For ZnO (rock salt), the share of Zn replaced by Mg is to be found at which the lattice parameter a comes to 4.2435 Å, with a tolerance of 0.0020 Å. The runs are done with PBEsol in SIESTA. No settings other than 0, 25, 50, 75 and 100 % are accessible for the runs.

At 25 %, a value of 4.2591 Å is found in the first run. The value is too high. Since the direction is not yet known, 75 % is tried next, and 4.2429 Å is obtained. The result lies close enough to the target, and no further runs are needed. In total, two runs were made.